The question is at which share of Se replaced by Te the Young's modulus of ZnSe (zinc blende) reaches 65.4 GPa, within 0.6 GPa. We answer it with PBEsol calculations in VASP. For this question, the choice is limited to 0, 25, 50, 75 and 100 %, since those are the only settings at which runs are possible.

Run 1 is at 25 % and yields 71.7 GPa. Since the value is too high and one run says nothing about direction, we add a run at 0 %, which yields 76.0 GPa. Fitting a straight line to the last two runs gives about 62 %. The nearest available setting, 50 %, yields 65.6 GPa. That meets the target within the tolerance, which ends the search after three runs.